Question: at which biaxial strain in the (010) plane does the density of Si2N2O (Cmc2_1) reach 2.68 g/cm³, within 0.01 g/cm³? Calculations with MACE-MPA-0 in MACE 0.3.16 answer it. Runs are possible only at 0, +1.2, +2.4 and +3.6 %.

The first try uses 0 % and yields 2.73 g/cm³.

With the value too high, the search turns to +1.2 %, because stretching a crystal usually lowers its density. The run gives 2.68 g/cm³.

The value falls within the tolerance. No further run is needed.